**Finding a target minimum direct gap among crystals that contain germanium**

We now ask which of 14 crystals that contain germanium has a minimum direct gap of 0.955 eV, within 0.200 eV. The minimum direct gap is calculated with r2SCAN in VASP, one candidate at a time. The crystal structures used here had been relaxed beforehand with PBE. The table below lists the mean atomic mass of each candidate, which is already known.

| candidate | structure | mean atomic mass (u) |
|---|---|---|
| GeSn3O8 | Cm | 46.4 |
| SiGe3 | P6_3mc | 61.5 |
| HfIn2GeO7 | Cm | 53.9 |
| SiGe2 | I-4m2 | 57.8 |
| HfSiGeN4 | Cm | 47.9 |
| Cr2MoGe6 | C222 | 70.6 |
| SiGe7 | Amm2 | 67.1 |
| Ga2SiGeO7 | Cm | 32.0 |
| Ge2SnN4 | P2_1/m | 45.7 |
| Si2GeSnO8 | Cmm2 | 31.3 |
| MgHg3Ge2Se8 | C2 | 100.2 |
| ZrHf2GeO8 | P2 | 54.1 |
| ZrSiGeO6 | P2 | 32.0 |
| MgCdGe2O6 | R3 | 37.8 |

The choice is guided by what earlier results show for crystals that contain germanium. Within this group, a higher mean atomic mass mostly comes with a smaller minimum direct gap.

The first candidate is Cr2MoGe6, and its minimum direct gap comes out as 0.312 eV. The result is below the target. We therefore choose a candidate with a lower mean atomic mass, namely SiGe3 at 61.5 u, and obtain 0.388 eV. This is too low, so we turn to a crystal with a lower mean atomic mass: ZrHf2GeO8, whose mean atomic mass is 54.1 u. It gives 4.208 eV. From a linear estimate based on the last two runs, the target should lie at a mean atomic mass near 60.4 u. The closest candidate left is SiGe2, with 57.8 u. Its result is 0.769 eV. This crystal is the one we were looking for, so the search ends here.